## Finding a crystal with a set maximum zone-centre phonon frequency without LO shift among crystals of space group Pmm2 that contain tin

Runs with PET-OMAD-S in UPET are used to find a crystal with a maximum zone-centre phonon frequency without LO shift of 235 cm⁻¹, within 10 cm⁻¹. There are 11 crystals of space group Pmm2 that contain tin to choose from, and they are calculated one at a time. Previous calculations provide the mean nearest-neighbour distance of all candidates. The table below lists them.

| candidate | mean nearest-neighbour distance (Å) |
|---|---|
| Si2Ge3Sn3 | 2.53 |
| Li3Ag3Sn2 | 2.84 |
| HfSiSnC | 2.16 |
| Ag3Hg3Sn2 | 2.93 |
| Ge5Sn7 | 2.65 |
| Si2GeSn | 2.45 |
| GeSn2Pb5 | 2.83 |
| In3Ag3Sn2 | 2.88 |
| Ag3Au3Sn2 | 2.86 |
| HgSnTeS | 2.71 |
| Ag5AuSn2 | 2.90 |

The choice of candidates is guided by earlier results. For crystals of space group Pmm2 that contain tin, those with a larger mean nearest-neighbour distance mostly have a lower maximum zone-centre phonon frequency without LO shift.

A first calculation for Ag3Hg3Sn2 yields a maximum zone-centre phonon frequency without LO shift of 142 cm⁻¹. The value is below the target. The next candidate should have a smaller mean nearest-neighbour distance. GeSn2Pb5 has 2.83 Å, and it gives 187 cm⁻¹. By a straight line through the last two points, the target lies near a mean nearest-neighbour distance of 2.72 Å. Of the candidates left, HgSnTeS is closest, with 2.71 Å. It yields 205 cm⁻¹. A linear estimate gives about 2.51 Å for the mean nearest-neighbour distance. Among the remaining crystals, Si2Ge3Sn3 at 2.53 Å is nearest. It gives 347 cm⁻¹. A linear estimate from the last two results gives a mean nearest-neighbour distance of about 2.67 Å. The closest remaining candidate is Ge5Sn7, with 2.65 Å. Its result is 228 cm⁻¹. This is within the tolerance. This crystal is the one sought.